The question is which of 10 crystals of the CsCl type reaches an elastic constant C12 of 222.1 GPa to within 7.0 GPa. Candidates are calculated one after another with LDA in Quantum ESPRESSO. The mean nearest-neighbour distance of each candidate is known from earlier calculations and is listed below.

| candidate | mean nearest-neighbour distance (Å) |
|---|---|
| TiMo | 2.683 |
| AlIr | 2.573 |
| ScPt | 2.796 |
| CaTl | 3.250 |
| FeSi | 2.346 |
| LiMg | 2.905 |
| CuRu | 2.503 |
| VMn | 2.434 |
| TiRe | 2.649 |
| LiPb | 2.991 |

Earlier work on crystals of the CsCl type shows that a larger mean nearest-neighbour distance is mostly found together with a lower elastic constant C12, and this is used to direct the search. ScPt is calculated first, giving an elastic constant C12 of 142.7 GPa. The result falls short of the target. The next candidate therefore has a smaller mean nearest-neighbour distance: CuRu (2.503 Å), which gives 269.5 GPa. Estimate (straight line through the last two results): mean nearest-neighbour distance about 2.613 Å. Nearest remaining: TiRe (2.649 Å). Result: 186.2 GPa. On a linear estimate the target corresponds to a mean nearest-neighbour distance of about 2.586 Å. Among those left, AlIr lies closest with 2.573 Å. Its result is 219.4 GPa. That identifies the crystal in question, and the search stops here.